Finding a desired minimum direct gap among crystals that contain palladium

We look among 14 crystals that contain palladium for one with a minimum direct gap of 1.3 eV, within 0.1 eV. The minimum direct gap is calculated for one candidate at a time, with r2SCAN in VASP 6.6.1.

The table lists the mean nearest-neighbour distance of each candidate, taken from earlier calculations.

```
candidate      structure  mean nearest-neighbour distance (Å)
K2PdF4            P4/mmm                                2.195
ZrPdGe      half-Heusler                                2.657
PdP2                Pa-3                                2.248
Cs2PdCl4          P4/mmm                                2.672
BaPdO3          P6_3/mmc                                2.184
TiPdSi      half-Heusler                                2.532
ZrTiPd2Sn2         P-4m2                                2.708
Cs2PdC2            P-3m1                                2.239
PdSnS             Pca2_1                                2.503
Cs2PdBr6           Fm-3m                                2.789
Pd2TeSeS2             Pc                                2.337
LiHfAlPd           F-43m                                2.722
K2PdH4            I4/mmm                                1.987
Ca4PdO6             R-3c                                2.162
```

The choice follows a trend from earlier results for crystals that contain palladium: where the mean nearest-neighbour distance is larger, the minimum direct gap is mostly smaller.

We start with K2PdH4. It gives 3.0 eV.

Too high, so a crystal with a larger mean nearest-neighbour distance is tried: Cs2PdCl4, at 2.672 Å, which gives 2.0 eV.

This is too high, so a crystal with a larger mean nearest-neighbour distance is next: Cs2PdBr6, with 2.789 Å. It gives 0.9 eV.

A linear estimate from the last two results points to a mean nearest-neighbour distance near 2.746 Å. The closest remaining candidate is LiHfAlPd (2.722 Å). Its result is 1.6 eV.

We report a negative result. Based on the data and the selection rule, the sought crystal should have a mean nearest-neighbour distance from 2.722 Å to 2.789 Å. The remaining candidates all lie outside this interval. LiHfAlPd came closest, with 1.6 eV.